The question is which biaxial strain in the (0001) plane gives ZrHfSnS6 (P3m1) a band gap of 0.747 eV, to within 0.004 eV, and it is answered by rev-vdW-DF2 calculations in VASP 6.6.1. The calculations use crystal structures that had already been relaxed with another method, PBE+D3(BJ). Calculations are available only at -2, -1, 0, +1 and +2 %, so the answer has to be chosen from among these settings.

The search opens with a run at -1 %, which gives 0.727 eV.

Since the result is too low and a single point gives no direction, a second run at -2 % is needed. It yields 0.679 eV.

Since the last step made things worse, we move to 0 % on the opposite side instead. The result is 0.748 eV.

With this result inside the tolerance, the search is finished.